Search over biaxial strain in the (001) plane for a target volume per atom of LiAlO2 (P4_12_12)

Calculations with LAMMPS at the rigid-ion Morse level are used to find the biaxial strain in the (001) plane at which LiAlO2 (P4_12_12) has a volume per atom of 9.97 Å³ ± 0.01 Å³. Calculations are available only at -0.5, 0, +0.5 and +1 %.

The search starts at +0.5 %, which gives 10.07 Å³. The current value is too high. Since stretching a crystal usually gives it more volume, the next setting is 0 %, which gives 10.02 Å³.

The last two runs, joined by a straight line, give an estimate of -0.50 %. At -0.5 %, the nearest setting available, the result is 9.97 Å³. That lies within the tolerance, so no further runs are made.